## Matching a wanted formation energy within crystals that contain barium

We look for a crystal with a formation energy of -2.72 eV/atom, give or take 0.08 eV/atom, among 12 crystals that contain barium. Each candidate is calculated in turn with PBEsol in VASP.

The table below gives the volume per atom for each candidate, taken from earlier calculations.

```
candidate       structure  volume per atom (Å³)
Ba2ZnWO6            Fm-3m                  13.2
Ba3TaGa3Si2O14       P321                  14.2
BaSrPb2S6           I-42m                  27.9
BaGeO3           P6_3/mmc                  14.0
Ba2AuClO2            R-3m                  25.2
Ba3SrCaO5              Cm                  18.5
Ba2SnO4            I4/mmm                  16.4
Ba2NbSnSe6         P4/mmm                  28.1
Ba3Sr3V2N6            P-6                  21.8
BaTi2PbO6            P4mm                  12.5
BaAl2In2             Imm2                  26.0
BaSrHfTiO6           P4mm                  13.2
```

For crystals that contain barium, earlier calculations show that the formation energy is mostly higher where the volume per atom is larger. We made use of this trend when choosing candidates. The first candidate is Ba3Sr3V2N6, and its formation energy comes out as -0.92 eV/atom. To bring the value down, we take BaTi2PbO6, which has a smaller volume per atom (12.5 Å³). This gives -2.81 eV/atom. The result is below the target. We therefore pick BaSrHfTiO6, whose volume per atom is larger at 13.2 Å³, and obtain -3.35 eV/atom. BaSrHfTiO6 did not behave as the rule of thumb predicts, so the volume per atom is not all that counts. The search continues from here. Since the value is too low, the next choice is Ba2SnO4, with a larger volume per atom of 16.4 Å³. Its result is -2.45 eV/atom. The next candidate is chosen with a straight line through the last two results, which meets the target at a volume per atom of about 15.4 Å³. This is closest to Ba3TaGa3Si2O14 (14.2 Å³), which gives -2.74 eV/atom. This crystal therefore meets the requirement, which completes the search after five runs.